The question is which strain along [11-20] under uniaxial stress brings the transverse strain of WSiC2 (P6_3mc) to -0.656 %, within 0.070 %. Calculations with PBE in VASP 6.6.1 answer it. The available settings are -3, -1.5, +1.5 and +3 %. No others can be run.

Starting at +1.5 % yields -0.349 %. So far the result is too high. Since a crystal that is stretched in one direction usually shrinks across it, the next setting is +3 %. It gave -0.701 %. This is close enough to -0.656 %. The search is complete. Between the runs, the value -0.656 % would fall at roughly +2.81 %.